Fermi velocity of CrSe (wurtzite) as a function of strain along [0001] under uniaxial stress

For CrSe (wurtzite), the Fermi velocity depends on the strain along [0001] under uniaxial stress. Using revTPSS in VASP 6.6.1, we search for the strain along [0001] under uniaxial stress that gives 2.86 ×10⁵ m/s, within 0.01 ×10⁵ m/s. These calculations start from structures relaxed with PBE. Consider only -2, -1, 0, +1 and +2 %, since runs at any other setting are not possible here.

We begin at 0 % and obtain 2.89 ×10⁵ m/s.

This is too high. One run does not show which direction lowers the value, so a second run is made at +2 %. It gives 2.99 ×10⁵ m/s.

From the last two runs, a linear estimate gives -0.6 %. The run at the nearest setting, -1 %, yields 2.86 ×10⁵ m/s.

This lies within the tolerance, and the search ends.